Target: a strain normal to the plane of 2.84 % for Fe2Ni (I4/mmm), within 0.30 %. The setting varied is biaxial strain in the (001) plane, and the strain normal to the plane is calculated with MEAM using LAMMPS. Runs are available only at -2, -1, +1 and +2 %.

First, at +1 %: −1.34 %. At this stage the value is too low. Given that a crystal that is stretched in a plane usually gets thinner across it, −2 % is the setting to try. It returns 2.68 %. That meets the target: at −2 %, the result is 2.68 %, after two runs in total.